Calculations with EAM, performed in LAMMPS, are used to find the biaxial strain in the (001) plane at which Cu3Ag (Cu3Au type) has an in-plane stress of -3.14 GPa, allowing a deviation of 0.30 GPa. Calculations are available only at the settings -2, -1, +1 and +2 %.

At +1 %, the first calculation yields 1.13 GPa. At this stage the value was too high. It is known that more stretching needs more tensile stress. The search therefore turned to -1 %, and the result was -1.40 GPa. A straight line fitted to the previous two runs crosses the target at about -2.4 %. The next calculation uses the closest available setting, -2 %, and yields -3.05 GPa. Since this value is within the tolerance of the target value, no further runs are needed.